## Finding the pressure that gives TiWCN (R3m) a chosen volume per atom

We want to find the pressure at which TiWCN (R3m) has a volume per atom of 9.7 Å³, within 0.1 Å³. To find it, we use calculations with r2SCAN, carried out in VASP. Calculations are available only at the following settings: 0, 3, 6 and 12 GPa.

The search begins at 0 GPa, where the result is 10.1 Å³.

The value so far is too high. Since pressure lowers the volume per atom, the next setting should lie on the side this indicates, so we try 6 GPa. It gives 9.9 Å³.

From a straight line through the two most recent results, the target lies at about 12.0 GPa. So the next run is at 12 GPa, the nearest available setting. It gives 9.7 Å³.

The result lies within the tolerance, so no further runs are needed.